It was to be found at which share of I replaced by Br the lattice parameter a of BiSbI6 (single layer) comes to 7.22 Å, within 0.02 Å. For this, calculations were run with PBEsol in GPAW. The answer has to be looked for among 0, 16.7, 66.7, 83.3 and 100 %, since runs are possible at these settings only.

At 0 %, the first run gave 7.51 Å.

Since the first run already used an extreme setting and its value came out too high, the search could only continue in one direction. The next run was made at 16.7 %, which gave 7.47 Å.

The direction was right but the step too short, so the search went on to 66.7 %, which gave 7.22 Å.

The tolerance is met by this value, so the search was concluded.

The runs referred to above are summarised in the following table, in the order in which they were performed.

| share replaced (%) | a (Å) |
|---|---|
| 0 | 7.51 |
| 16.7 | 7.47 |
| 66.7 | 7.22 |